A search through crystals that contain ruthenium for a specific density of states near the Fermi level

To find which of 11 crystals that contain ruthenium has a density of states near the Fermi level of 1.196 states/eV per atom within 0.040 states/eV per atom, I calculated the density of states near the Fermi level for one candidate at a time with r2SCAN+rVV10 in VASP. Before these calculations, the structures had been relaxed with a different method, PBE. Here are the candidates with their mean atomic mass, which is known beforehand.

| candidate | structure | mean atomic mass (u) |
|---|---|---|
| Cr6IrRuN2 | P4/mmm | 63.3 |
| AgRu3 | Immm | 102.8 |
| TiNb3Ru4 | Cmmm | 91.4 |
| AlNi6Ru | P4/mmm | 60.0 |
| Al4RuMo | Cmmm | 50.8 |
| Ca2TiRuO6 | P4/mmm | 32.5 |
| MgRuSb2 | R3m | 92.2 |
| Ba2TiRuO6 | P4/mmm | 52.0 |
| CoNiRuSi6 | P3m1 | 43.0 |
| RhRu4 | I4/mmm | 101.4 |
| Sr2TiRuO6 | P4/mmm | 42.0 |

Looking at earlier results for crystals that contain ruthenium, the ones with a higher mean atomic mass mostly show a higher density of states near the Fermi level, so the mean atomic mass serves as a guide in the choice. The calculation for TiNb3Ru4, the first candidate, gives 0.978 states/eV per atom. The result is below the target, so I moved to a crystal with a higher mean atomic mass, namely AgRu3 (102.8 u). That gives 1.183 states/eV per atom. So this crystal is the one, found after two runs.